Here the question is which of 11 crystals of space group Pmn2_1 reaches a band gap of 0.660 eV within 0.100 eV, answered by calculating one candidate at a time with mBJ in VASP. For every crystal, the structure entering these calculations had first been relaxed with PBEsol.

Each candidate's mean atomic mass, known before the search, is shown below.

```
candidate  mean atomic mass (u)
ScNbSi2                      49
OsSnSe                      129
Zn3WN4                       55
HfGeO4                       53
FeSeS                        56
Ca6AsPN2                     37
GeSnO4                       43
OsSnO                       108
Zn3TeN4                      47
OsSnS                       114
FeTeS                        72
```

For crystals of space group Pmn2_1, earlier results indicate that the band gap is mostly smaller where the mean atomic mass is higher. This relation was used to choose candidates. First in line is GeSnO4, yielding 2.752 eV. The value lies above the target. The search therefore moves to FeTeS, whose mean atomic mass of 72 u is higher, and obtains 0.698 eV. The search thus ends with this crystal, which meets the target within the tolerance.